Searching crystals of space group R-3m for a chosen mean nearest-neighbour distance

We look for a crystal among 14 crystals of space group R-3m with a mean nearest-neighbour distance of 3.09 Å, to within 0.04 Å. Each candidate is calculated separately, using PBEsol in VASP 6.6.1.

The following table gives the known mean atomic mass of each candidate.

\begin{tabular}{lr}
\hline
candidate & mean atomic mass (u) \\
\hline
LiMg & 15.62 \\
Cu3Pt & 96.43 \\
Y2GaIn2N5 & 54.72 \\
NiRuW4 & 149.19 \\
Sr2InTlCd4 & 118.01 \\
TiVO4 & 27.13 \\
Y2PN & 55.70 \\
Ge5Te2Se3 & 85.53 \\
YInN2 & 57.94 \\
Y4HfTi3O14 & 40.99 \\
Ti3TaC4 & 46.57 \\
Cs4AsF & 104.26 \\
NiCu4 & 62.58 \\
LaMg2Ni9 & 59.65 \\
\hline
\end{tabular}

To choose the next candidate, the workflow relies on earlier results for crystals of space group R-3m: in these, a higher mean atomic mass mostly comes with a larger mean nearest-neighbour distance.

1. The first candidate is Sr2InTlCd4, and its mean nearest-neighbour distance comes out as 3.20 Å.
2. That is too high, so the next candidate has a lower mean atomic mass: Cs4AsF, with 104.26 u. It gives 3.11 Å.

The result for Cs4AsF, 3.11 Å, lies within the tolerance, so we stop here. It took two runs to reach 3.09 Å.